This search looked for an ionisation energy of 5.8 eV, within 0.1 eV, among 13 films with (11-20) faces. The ionisation energy was computed candidate by candidate with RPBE in SIESTA 5.4.2. Before these calculations, the structures were relaxed with PBE. The band gap of each candidate was known from earlier calculations and is listed below.

```
candidate           crystal structure             film  band gap (eV)
TiSiC2(11-20)                  P6_3mc            8.0 Å            0.9
LaGaO3(11-20)                    R-3c           11.2 Å            2.7
ZnSiN2(11-20)                    P3m1            7.7 Å            1.1
Mg2Cd2TeSe3(11-20)               P3m1            8.8 Å            2.1
YAlO3(11-20)                     R-3c            8.0 Å            4.0
Ga2O3(11-20)                      R-3            5.1 Å            2.2
In5As2P2N(11-20)                  R3m            6.2 Å            0.7
Zn5Se2S3(11-20)                   R3m            7.9 Å            2.7
Si3Ge2Sn(11-20)                  P3m1  4.1 Å, H-capped            2.2
Cd2HgSeS2(11-20)                 P3m1            4.3 Å            2.1
BN(11-20)                    wurtzite           12.8 Å            4.1
AlIn4As5(11-20)                   R3m            4.3 Å            1.8
La2ZnP2Te(11-20)                P-6m2            9.2 Å            1.2
```

The choice of candidates followed a trend seen in earlier results for films with (11-20) faces: where the band gap was larger, the ionisation energy was mostly higher as well.

The search began with BN(11-20), which gave 6.7 eV. Since the value exceeded the target, LaGaO3(11-20) was chosen for its smaller band gap of 2.7 eV. Its result was 5.8 eV. This crystal met the target, so the search stopped here.